## Search of crystals that contain cadmium for a target band gap

Which of 12 crystals that contain cadmium has a band gap of 0.82 eV within 0.06 eV? Candidates are calculated one at a time with LDA (VWN) in FLEUR MaX-R8.1. Structures: relaxed in advance with PBEsol, not with the method used for these values. For guidance, the already known mean atomic mass of the candidates is tabulated below.

```
candidate     structure  mean atomic mass (u)
Zn5CdS6            P3m1                 52.64
MgCd2S3            P3m1                 57.55
Zn2CdTeSe2         P3m1                 88.12
CdHg3Te4          P-43m                153.07
NaCd3        Cu3Au type                 90.06
ZnCd5Se6             R3                 91.77
Cd3HgSeS3          P3m1                 89.12
ZnCdGe2As4          I-4                 77.84
CdPb2Te2S         P-3m1                135.68
Ta2Cd2O7          Fd-3m                 63.52
CdS         zinc blende                 72.23
CdSn2Cl6          P-31m                 62.50
```

Among crystals that contain cadmium, mean atomic mass and band gap mostly move in opposite directions in earlier results: a higher mean atomic mass goes with a smaller band gap. The search uses this. ZnCd5Se6 is calculated first. Its band gap is 0.45 eV. Since the value falls short of the target, ZnCdGe2As4 is chosen next for its lower mean atomic mass of 77.84 u. Result: 0.00 eV. The value for ZnCdGe2As4 is further from the target than before, which the rule of thumb does not predict. Other factors besides the mean atomic mass apply, and the search proceeds. Since the value falls short of the target, MgCd2S3 is chosen next for its lower mean atomic mass of 57.55 u. Result: 1.37 eV. Joining the last two results by a straight line gives a mean atomic mass of roughly 65.70 u for the target. The closest candidate left is Ta2Cd2O7, with 63.52 u. It gives 1.95 eV. Contrary to expectation, the result for Ta2Cd2O7 moved away from the target. This shows that the mean atomic mass does not account for everything. The search continues from here. Since the value exceeds the target, CdS is chosen next for its higher mean atomic mass of 72.23 u. Result: 0.86 eV. This crystal meets the target of 0.82 eV within tolerance. The search ends after five runs.